Which of 12 crystals that contain aluminium had a transverse speed of sound of 2.345 km/s, within 0.080 km/s? To find out, we calculated the transverse speed of sound of one candidate at a time, using PBE in GPAW.

We already had the mean atomic mass of all candidates, as shown in the table below.

| candidate | structure | mean atomic mass (u) |
|---|---|---|
| AlGa | R-3m | 48.4 |
| AlGaIn2S6 | R3 | 51.9 |
| AlInCu2Se4 | I-4 | 73.1 |
| Ga3AlAs4 | P-43m | 67.0 |
| Al4SbAsP2 | P-42m | 45.8 |
| Al3Co | Cu3Au type | 35.0 |
| AlIn2SbAs2 | I-4m2 | 88.0 |
| ZnAlAu | half-Heusler | 96.4 |
| AlIn3N4 | P3m1 | 53.4 |
| Al2GaInSb2As2 | Pm | 79.0 |
| Al2GaAsP2 | I-4m2 | 43.4 |
| Al2InSb3 | P3m1 | 89.0 |

We used a trend seen in earlier results for crystals that contain aluminium: those with a higher mean atomic mass mostly had a lower transverse speed of sound. This guided which candidate we picked. We began with Ga3AlAs4 and obtained a transverse speed of sound of 2.926 km/s. This was too high, so next we chose a crystal with a higher mean atomic mass: AlIn2SbAs2, whose mean atomic mass is 88.0 u. It gave 2.274 km/s. AlIn2SbAs2 met the target with 2.274 km/s. This took two runs in total.